VASP 6.6.1 calculations with PBE guide the search. The target is a transverse strain of -0.42 % for Cu2AgPt (R-3m), within 0.04 %. We vary the strain along [0001] under uniaxial stress. Our data set gives results at -1.6, -0.8, +0.8 and +1.6 % only.

The search starts at -1.6 %, with a result of 0.44 %. Physics points the way here: a crystal that is stretched in one direction usually shrinks across it. With the value too high, we pick +0.8 %. The result is -0.20 %.

The linear estimate from the last two runs is about +1.62 %. The nearest setting we can use is +1.6 %. The result is -0.39 %. That is close enough to -0.42 %, and we stop here after three runs.